The strain along [1-100] under uniaxial stress at which HfSeS (R3m) attains a uniaxial stress of -2.74 GPa, within 0.30 GPa, is sought through calculations with PBE+D3(BJ) in VASP. The runs are restricted to -2.4, -1.2, +1.2 and +2.4 %.

At +1.2 % the result is 1.45 GPa. The value so far is too high. Since more stretching needs more tensile stress, the next run uses -1.2 %, which gives -1.43 GPa. By a straight line through the two latest runs, the target lies at about -2.3 %, so -2.4 % is next, giving -2.82 GPa. As this lies within the tolerance, no further runs are needed. The search took three runs.